### Selection by electron affinity among films that contain mercury

Which of 14 films that contain mercury has an electron affinity of 3.080 eV, within 0.060 eV? To answer this, the electron affinity is computed for each candidate in turn, with PBE in GPAW 26.7.0. The structures used here had been relaxed previously with a separate method, PBEsol.

The candidates and their band gaps, taken from earlier calculations, are as follows.

| candidate | crystal structure | film | band gap (eV) |
|---|---|---|---|
| Zn4HgTe2Se3(11-20) | R3m | 8.3 Å | 1.5 |
| HgZnTe2(11-20) | R3m | 4.4 Å | 1.8 |
| ZnHgSeS(11-20) | P3m1 | 6.0 Å | 1.7 |
| MnHgTe2(11-20) | R3m | 4.5 Å | 0.3 |
| ZnCd3HgTe5(010) | Cm | 4.5 Å | 2.1 |
| HgS(11-20) | wurtzite | 8.3 Å | 1.0 |
| Hg3SeS2(100) | I-4m2 | 4.2 Å | 1.3 |
| ZnCdHgTe3(100) | Imm2 | 9.0 Å | 1.2 |
| CdHgTeSe(11-20) | P3m1 | 4.5 Å | 2.0 |
| MgHgTeSe(11-20) | P3m1 | 8.9 Å | 1.4 |
| Cd2HgTe2Se(11-20) | P3m1 | 4.5 Å | 1.9 |
| Cd3Hg2Ge5N10(11-20) | – | 8 Å, Hg at the surface | 0.3 |
| Zn2HgTe2Se(100) | Imm2 | 4.3 Å | 1.7 |
| Cd4HgTe5(100) | Imm2 | 4.6 Å | 2.0 |

Previous results for films that contain mercury show band gap and electron affinity varying in opposite directions in most cases, those with a larger band gap having a smaller electron affinity. This was used to direct the search. The search begins with HgS(11-20), which gives 4.686 eV. The result lies above the target, so ZnCd3HgTe5(010), whose band gap is larger at 2.1 eV, is calculated next. It yields 3.102 eV. This crystal is therefore the one sought.